# Step by step: matching a target mean nearest-neighbour distance among crystals of space group I4/mmm

Here we search among 11 crystals of space group I4/mmm for a mean nearest-neighbour distance of 2.613 Å. A result within 0.020 Å counts as a match. We calculate the candidates one after another with r2SCAN in the unnamed plane-wave code.

To guide the search, we can use the mean atomic mass, which is known for all candidates. Here it is:

```json
[
  {"candidate": "Ag3Pt", "mean atomic mass (u)": 129.7},
  {"candidate": "Ca4As2O", "mean atomic mass (u)": 46.6},
  {"candidate": "Pd2W", "mean atomic mass (u)": 132.2},
  {"candidate": "ZnIn2F4", "mean atomic mass (u)": 53.0},
  {"candidate": "LaRu2Si2", "mean atomic mass (u)": 79.4},
  {"candidate": "Sc2BC2", "mean atomic mass (u)": 24.9},
  {"candidate": "TiNbAl2", "mean atomic mass (u)": 48.7},
  {"candidate": "TaW5Mo2", "mean atomic mass (u)": 161.5},
  {"candidate": "AlCu3Pt4", "mean atomic mass (u)": 124.7},
  {"candidate": "MgHf4ZnI2N6", "mean atomic mass (u)": 81.5},
  {"candidate": "InNi2Cu", "mean atomic mass (u)": 73.9}
]
```

Earlier results for crystals of space group I4/mmm show that those with a higher mean atomic mass mostly have a larger mean nearest-neighbour distance as well. We can use this to guide our choice among the candidates.

Our first choice is TaW5Mo2, and the calculation gives 2.752 Å. Since the value exceeds the target, the next candidate should have a lower mean atomic mass. The calculation for Pd2W, whose mean atomic mass is 132.2 u, gives 2.712 Å. The last two results define a straight line, and that line meets the target at a mean atomic mass of about 59.7 u. Of the remaining candidates, ZnIn2F4, with 53.0 u, is the best match. It gives 2.254 Å. If we draw a straight line through the last two results, it reaches the target at a mean atomic mass of roughly 115.1 u. The closest remaining candidate is AlCu3Pt4 (124.7 u), which gives 2.619 Å. This matches the target of 2.613 Å, so this crystal is the one we were looking for. The search took four runs.